## Determination of the biaxial strain in its plane at which WMoTe2S2 (single layer) attains a specified band gap

For WMoTe2S2 (single layer), the biaxial strain in its plane is to be found at which the band gap equals 1.41 eV within 0.02 eV. Runs are made with HSE06@PBE in GPAW 26.7.0. Structural relaxation was carried out in advance with r2SCAN. Only the settings 0, +1, +2 and +3 % can be used for runs.

The search is begun at 0 %, where 1.66 eV is found. The first run was made at an extreme of the available settings, and the value obtained was too high. Only the settings on one side therefore remain, and +1 % is taken next. It gives 1.54 eV. The last two runs, joined by a straight line, put the target at roughly +2.1 %. The run is made at +2 %, the nearest available setting, and gives 1.42 eV. The result agrees with the target, 1.41 eV, to within the tolerance. The search is therefore stopped.